### Finding the biaxial strain in the (010) plane that gives NiPtSi2 (Pmc2_1) the density we want

For NiPtSi2 (Pmc2_1), we look for the biaxial strain in the (010) plane that brings the density to 9.69 g/cm³, within 0.02 g/cm³. Each run uses LDA in VASP. We can only run calculations at -2, -1, 0, +1 and +2 %, so those are the settings we have to work with.

Our first try is at -1 %, and it comes out at 9.88 g/cm³. Right now we are too high. Here the physics helps: stretching a crystal usually lowers its density. That points us to 0 %, which gives 9.79 g/cm³.

A straight line through our last two results says about +1.1 %. We pick +1 %, the setting nearest to it, and get 9.69 g/cm³. That falls inside the tolerance around the target, and we are done after three runs.

Here are all the runs we just went through, in the order we made them.

```
strain (%)  density (g/cm³)
-1                     9.88
0                      9.79
1                      9.69
```